The aim is a mean nearest-neighbour distance of 2.9591 Å for SrS (rock salt), within 0.0008 Å, and the setting to vary is the strain along [111] under uniaxial stress. Each run is an LDA calculation in GPAW. For this question I work with the settings 0, +1.2, +2.4 and +3.6 % only, because those are the ones at which a run can be done.

At 0 % I obtain 2.9548 Å.

The current result is too low. I use the fact that stretching a crystal usually moves its atoms apart, so +2.4 % is the natural next step. It gives 2.9649 Å.

The linear estimate from the last two runs is about +1.0 %. The nearest setting I can use is +1.2 %, and there I obtain 2.9596 Å.

That meets the target 2.9591 Å within the tolerance, and I stop.